### Share of C replaced by B as a control on the lattice parameter a of C (R-3m)

We sought the share of C replaced by B at which the lattice parameter a of C (R-3m) reached 2.4678 Å to within 0.0009 Å, using GFN1-xTB calculations in tblite 0.8.0. Only the settings 0, 2, 3.12 and 6.25 % were accessible to the calculations.

The search began at 3.12 %, with a result of 2.4699 Å.

The value was above the target, and the direction was not yet known, so we tried 2 % next. This gave 2.4655 Å. No setting met the tolerance. The target of 2.4678 Å lay between the results for 2 % and 3.12 %, which are neighbouring settings, but neither was close enough. The closest was 3.12 %, at 2.4699 Å, and a straight line between the two results reached the target at about 2.6 %.